# Which of the crystals of three elements has the effective hole mass we want

Our task is to find, among 11 crystals of three elements, a crystal with an effective hole mass of 0.291 mₑ, within 0.050 mₑ. Each candidate gets its own HSE06 calculation in VASP. Earlier calculations already give the minimum direct gap of each candidate, so we list them here.

\begin{tabular}{lrr}
\hline
candidate & structure & minimum direct gap (eV) \\
\hline
ZnBeS2 & Pmc2\_1 & 4.5 \\
Ca2SiO4 & I4/mmm & 7.0 \\
Mg2PN3 & Cmc2\_1 & 5.8 \\
TaAgO3 & cubic perovskite & 3.7 \\
KGaS2 & I-42d & 3.8 \\
ScCuSe2 & I-42d & 2.4 \\
CaSiO3 & cubic perovskite & 6.9 \\
CsZnSb & P-6m2 & 1.1 \\
CsPbBr3 & cubic perovskite & 2.3 \\
ScAuS2 & R-3m & 3.1 \\
Cs2Sn2O3 & R-3m & 1.7 \\
\hline
\end{tabular}

Earlier results for crystals of three elements show that those with a larger minimum direct gap mostly have a larger effective hole mass. We use that to pick which candidate to try.

The first candidate is Ca2SiO4, which gives 1.081 mₑ. The result is above the target, so we go for a smaller minimum direct gap. With KGaS2, at 3.8 eV, we get 0.820 mₑ. Since we're above the target, we try Cs2Sn2O3, with its smaller minimum direct gap of 1.7 eV. It gives 0.272 mₑ. This crystal meets 0.291 mₑ, and we need to look no further.